For 10 crystals of three elements, the bulk modulus is computed candidate by candidate with vdW-DF2 in VASP until one reaches 180.02 GPa within 7.00 GPa. Earlier calculations give the volume per atom of each candidate:

```
candidate        volume per atom (Å³)
MnCoF6 (R-3)                     12.4
Ti2CoW (P4/mmm)                  15.5
Si7PbC8 (F-43m)                  11.8
LiBS2 (I-42d)                    15.4
MnNiF6 (R-3)                     12.0
Si7GeC8 (F-43m)                  11.1
Mg4SeO3 (Pm-3m)                  13.2
Si7SnC8 (F-43m)                  11.6
CSO (R3m)                        21.6
SeCO (R3m)                       24.4
```

Previous results for crystals of three elements establish a tendency for the bulk modulus to be lower where the volume per atom is larger. The search makes use of this.

1. The search starts with Mg4SeO3: 99.58 GPa.
2. The result is too low. Next is a crystal with a smaller volume per atom: Si7GeC8, with 11.1 Å³. It gives 183.87 GPa.

With this result, the crystal matching the target of 180.02 GPa is found.